For YAl2In2N5 (Cm), we search for the strain along [010] under uniaxial stress that brings the density to 5.29 g/cm³, within 0.01 g/cm³. Each run uses PBE in Quantum ESPRESSO 7.5. The available runs use -2, -1, 0, +1 and +2 %, and nothing lies in between.

The first run, at +2 %, gives 5.20 g/cm³. At this point the value is too low. The next run uses +1 %, because stretching a crystal usually lowers its density, and it gives 5.22 g/cm³. Drawing a straight line through the last two results, we expect the target at about −2.5 %. The closest setting we can use is −2 %, which yields 5.29 g/cm³. That is close enough to the target of 5.29 g/cm³, and the search ends here.

All runs from the steps above appear in the table below, in the sequence in which they take place.

```json
[
  {"strain (%)": 2, "density (g/cm³)": 5.20},
  {"strain (%)": 1, "density (g/cm³)": 5.22},
  {"strain (%)": -2, "density (g/cm³)": 5.29}
]
```